Which crystal fits? A target work function among films that contain germanium

The task is to find a crystal among 9 films that contain germanium whose work function is 4.012 eV. A deviation of 0.050 eV is allowed. We calculate one candidate after another with PBEsol in SIESTA. The table below lists the mean nearest-neighbour distance of each candidate from earlier calculations.

| candidate | crystal structure | film | mean nearest-neighbour distance (Å) |
|---|---|---|---|
| GeSn(10-10) | NiAs type | 10.0 Å | 2.82 |
| LaAlGe(110) | I4_1md | 7.7 Å | 2.70 |
| ZnRu2Ge(110) | P4/mmm | 4.2 Å | 2.60 |
| CoNiSiGe(010) | Pmc2_1 | 11.6 Å | 2.27 |
| NiPdGe2(100) | Pmn2_1 | 7.0 Å | 2.38 |
| NiGe(100) | Pnma | 10.6 Å | 2.36 |
| ZrTiSiGe(001) | P2_1/m | 13.6 Å | 2.55 |
| NiPtGe2(010) | P2_1/m | 7.2 Å | 2.38 |
| VGeO4(010) | Cmmm | 6.4 Å | 1.83 |

The choice is guided by earlier results for films that contain germanium. In those, the mean nearest-neighbour distance and the work function mostly move in opposite directions. A larger mean nearest-neighbour distance therefore points to a smaller work function.

We begin with ZrTiSiGe(001), which gives 2.348 eV. The result is below the target. The next candidate should have a smaller mean nearest-neighbour distance. We take VGeO4(010), whose mean nearest-neighbour distance is 1.83 Å. It gives 5.212 eV. The last result is too high. We therefore try CoNiSiGe(010), whose mean nearest-neighbour distance of 2.27 Å is larger. This gives 4.054 eV. The tolerance is met. We have found the crystal we were looking for.